The volume per atom across crystals that contain beryllium: a search for one value

Our goal is a volume per atom of 14.22 Å³, within 0.50 Å³, among 13 crystals that contain beryllium. We compute the volume per atom of one candidate after another with PBE in VASP.

The mean atomic mass is known for all candidates. The table collects it.

```
candidate  structure  mean atomic mass (u)
Mg2BeS3       P6_3mc                 25.63
ZnBe3Se4       P-4m2                 51.04
Be3CdSe4          C2                 56.92
Zn2BeO3         R-3m                 31.29
Be2Tl           Immm                 74.13
ZnBe2Te3       I-4m2                 77.70
Be2Se           Pnma                 32.33
Be2CdO3       Cmc2_1                 29.74
Zn2BeS2O      I4/mmm                 36.65
Ti4BeP        P4/mmm                 38.58
Be4Te         P6/mmm                 32.73
Be3Al2          C2/m                 16.20
Be3Te2S       Cmc2_1                 52.38
```

Among crystals that contain beryllium, a higher mean atomic mass mostly goes with a larger volume per atom, according to earlier results. This guides our next pick. The first candidate is Be2CdO3. It gives 9.32 Å³. The value is too low. Next comes Be3Te2S, whose mean atomic mass of 52.38 u is higher, and it gives 19.68 Å³. A linear estimate from the last two results points to a mean atomic mass of about 40.45 u. We take Ti4BeP, at 38.58 u the closest remaining candidate, and obtain 21.73 Å³. Against the rule of thumb, Ti4BeP leaves us further from the target, which shows the limits of the mean atomic mass as a guide. We need a lower value, so we choose Be2Se, with a lower mean atomic mass of 32.33 u. Its result is 14.24 Å³. So this is the crystal we want. The search takes four runs in total.